Exercise: finding a target Young's modulus among crystals that contain antimony

Using SevenNet 0.13.0 with SevenNet-0, we calculate the Young's modulus of 11 crystals that contain antimony, one at a time, looking for a value of 169.1 GPa within 5.0 GPa. The table below lists the formation energy of every candidate, taken from earlier calculations.

| candidate | formation energy (eV/atom) |
|---|---|
| ZrNi2Sb (P6_3/mmc) | -0.57 |
| Ga3InSb2AsP (Cm) | -0.20 |
| InNi2Sb (P-6m2) | -0.22 |
| Ga2In2SbP3 (Cm) | -0.20 |
| AlGaSbAs (R3m) | -0.26 |
| Ni3Si5Sb (P3m1) | -0.33 |
| K2NbSbO6 (Fm-3m) | -2.03 |
| MnNi2Sb (P6_3/mmc) | -0.11 |
| Ga2In3Sb2As3 (R3m) | -0.19 |
| Ga8Sb3As2P3 (Pm) | -0.26 |
| Mn2NiCuBiSb (Pmm2) | 0.05 |

To guide the choice, we rely on earlier results for crystals that contain antimony: where the formation energy is higher, the Young's modulus is mostly lower.

The search begins with AlGaSbAs, for which the result is 53.2 GPa.

The value lies below the target, and the next choice is therefore K2NbSbO6, with a lower formation energy of -2.03 eV/atom. Its result is 249.3 GPa.

The result is above the target, so we move to a crystal with a higher formation energy. We choose ZrNi2Sb (-0.57 eV/atom), which gives 88.0 GPa.

Over three runs, no crystal matched. Taking the results and the search rule together, the formation energy of the crystal sought ought to lie between -2.03 eV/atom and -0.57 eV/atom. No candidate left untried has a value in that range, so the search ends here. The best result was 249.3 GPa, for K2NbSbO6.